# Tuning the density of GaInS2 (P-6m2) by strain along [0001] under uniaxial stress

Target: density of GaInS2 (P-6m2) equal to 4.118 g/cm³, within 0.009 g/cm³. The strain along [0001] under uniaxial stress needed is found from PBE+D3 calculations in SIESTA. Runs are possible only at the following settings: -3, -1.5, 0, +1.5 and +3 %.

A first run at 0 % gives 4.213 g/cm³.

The value so far is too high. Since stretching a crystal usually lowers its density, the next setting was taken on the side this indicates: +3 %, which gave 4.116 g/cm³.

This is within the tolerance, and the search ends.